Which of 8 sheets that contain sulfur has a minimum direct gap of 1.151 eV, within 0.020 eV? The minimum direct gap is calculated with optB88-vdW in CP2K, one candidate at a time.

Known from earlier calculations, the mean nearest-neighbour distance of each candidate is given in the following table.

```
candidate	form	mean nearest-neighbour distance (Å)
InS	parallel, S over In	2.564
CdSnAs2S6	single layer	2.333
Hf3Se5S	single layer	2.624
GeSb2Te2S2	single layer	2.843
ZrS2	parallel, S over S	2.577
Ge2SeS	single layer	2.503
Bi5SbS9	single layer	2.779
BiSb3S6	single layer	2.680
```

For sheets that contain sulfur, the mean nearest-neighbour distance and the minimum direct gap mostly move in opposite directions in earlier results, with a larger mean nearest-neighbour distance going with a smaller minimum direct gap. The choice below follows this.

First, BiSb3S6 is calculated, giving 1.285 eV.

Since the result is too high, we pick a crystal with a larger mean nearest-neighbour distance, namely Bi5SbS9 (2.779 Å), and get 1.159 eV.

That is within the tolerance, so this crystal is the answer, found after two runs.